# CuSbS2 (Pnma) and strain along [100] under uniaxial stress: a step-by-step search for a wanted band gap

Our question is at what strain along [100] under uniaxial stress the band gap of CuSbS2 (Pnma) reaches 0.673 eV, allowing a tolerance of 0.009 eV. To answer it, we run calculations with PBEsol in the unnamed plane-wave code. Only -1.5, 0, +1.5 and +3 % are available as settings for the runs, and any answer must be chosen from among them.

To get started, we calculate at 0 % and obtain 0.613 eV. So far the result is too low. With only one point we do not know which way the setting should move, so a second run at −1.5 % follows, giving 0.679 eV.

That result is close enough to the target, 0.673 eV, and the search ends after two runs. For a more precise answer, interpolation between the runs puts exactly 0.673 eV at about −1.36 %.